The target is a density of 4.188 g/cm³ for ScAlO3 (R3c), with a tolerance of 0.007 g/cm³, and the setting to be varied is the strain along [0001] under uniaxial stress. The calculations are done with PBEsol in ABINIT 10.8.3. The calculations are possible at the settings -3.6, -2.4, -1.2 and 0 % and at no others.

The initial run is made at −2.4 % and gives 4.170 g/cm³.

Stretching a crystal usually lowers its density, as is known from physics. With the current value too low, this fixes the side on which the next setting lies, and −3.6 % was therefore run. Its result was 4.204 g/cm³. No available setting meets the target. The neighbouring settings −3.6 % and −2.4 % give results on either side of 4.188 g/cm³, but both lie outside the tolerance. Of the two, −3.6 % comes closer, with 4.204 g/cm³, and a linear interpolation between them places the target at about −3.0 %.